For YNi (Pnma), we looked for the pressure at which the lattice parameter a was 7.0286 Å, give or take 0.0200 Å. We ran PBEsol in VASP 6.6.1 at one setting after another. We restricted ourselves to 0, 2.5, 5 and 10 GPa, because no calculations could be carried out at any other setting.

At 2.5 GPa, the first calculation gave 6.9045 Å. At this point the value was too low. We knew that pressure usually shortens the lattice parameters, so we chose 0 GPa as the next setting, on the side that this pointed to. It gave 7.0187 Å. That result fell within the tolerance of the target, and we ended the search after two runs.